We want to find, among 12 crystals of four elements, one whose minimum direct gap is 0.466 eV to within 0.100 eV. Each candidate is calculated in turn with LAK in VASP 6.6.1. The crystal structures had been relaxed beforehand with PBEsol. The following table gives the known mean atomic mass for every candidate.

| candidate | structure | mean atomic mass (u) |
|---|---|---|
| YScAlN3 | Amm2 | 33.8 |
| Si2GePbO8 | C2 | 38.7 |
| CsAuBr2Cl | Cm | 105.0 |
| CaH12Br2O6 | P321 | 14.7 |
| NaVZnO4 | Cmcm | 29.0 |
| Cd4TeSeS2 | R3m | 90.0 |
| Y3Sc2In3O12 | R3 | 44.7 |
| LiP2HO6 | R32 | 16.6 |
| Al2Ga2AsP3 | P3m1 | 45.2 |
| HfSiGe2O8 | P2/m | 40.0 |
| Zn4HgSe2S3 | R3m | 71.6 |
| MgGePN | P3m1 | 35.5 |

The choice is guided by a trend seen in earlier results for crystals of four elements: a higher mean atomic mass mostly comes with a smaller minimum direct gap.

The search opens with CaH12Br2O6, whose minimum direct gap is 4.678 eV. The result is too high. Following the rule of thumb, we pick Cd4TeSeS2, which has a higher mean atomic mass of 90.0 u, and obtain 0.552 eV. This crystal is the one we were looking for, found after two runs.